### Search of crystals of space group R3m for a wanted minimum direct gap

Which of these 9 crystals of space group R3m has a minimum direct gap of 2.05 eV, give or take 0.20 eV? One candidate at a time, SCAN calculations in GPAW 26.7.0 answer that. The crystal structures had been relaxed with PBEsol before these calculations.

Already known for every crystal is the mean atomic mass, given in the table below.

```
candidate  mean atomic mass (u)
BaSrZr2O6                  50.3
AlGaSbAs                   73.3
TiSiC2                     25.0
GeTe                      100.1
Zn2SeS                     60.4
NaCNO                      16.3
AlBN2                      16.5
AlBPN                      20.7
GaAlSb2                    85.1
```

Earlier results for crystals of space group R3m show that those with a higher mean atomic mass mostly have a smaller minimum direct gap, which helps guide the choice.

A first run on GaAlSb2 yields 0.39 eV. With the last result too low, BaSrZr2O6 follows (mean atomic mass 50.3 u, which is lower), and it gives 3.91 eV. The last two results, joined by a straight line, reach the target at a mean atomic mass of about 68.7 u. So next is AlGaSbAs, with 73.3 u, giving 0.73 eV. A straight line through the last two results puts the target at a mean atomic mass of about 63.8 u. Of those left, Zn2SeS comes nearest (60.4 u), and it gives 2.01 eV. This crystal matches 2.05 eV within tolerance, which ends the search.